# Which of the crystals that contain barium has the required shear modulus

The task is to find a crystal with a shear modulus of 15 GPa, within 2 GPa, among 10 crystals that contain barium. The shear modulus of each candidate is computed separately with CHGNet 0.3.0 in the chgnet package. From earlier calculations, the candidates have the following mean nearest-neighbour distance:

```
candidate,structure,mean nearest-neighbour distance (Å)
BaHfSO2,P4/mmm,2.39
Ba3PbO,Pm-3m,3.01
BaMoO3,cubic perovskite,2.25
Ba2VFeO6,P4/mmm,2.12
Ba2TaFeO6,P4/mmm,2.17
Ba2HfO4,I4/mmm,2.27
BaCd2Sb2,P-3m1,3.08
Ba2Fe2Se2Cl2O,I4/mmm,2.72
Ba2TaRuO6,Fm-3m,2.20
Ba2BiSbO6,P4/mmm,2.30
```

In earlier results for crystals that contain barium, crystals with a larger mean nearest-neighbour distance mostly have a lower shear modulus. This rule, which applies to crystals that contain barium, directs the search.

For Ba2BiSbO6, the first candidate, the calculation gives 35 GPa.

The value exceeds the target, so the choice moves to a larger mean nearest-neighbour distance. Ba2Fe2Se2Cl2O (2.72 Å) gives 16 GPa.

The condition is satisfied, and the search is complete after two runs.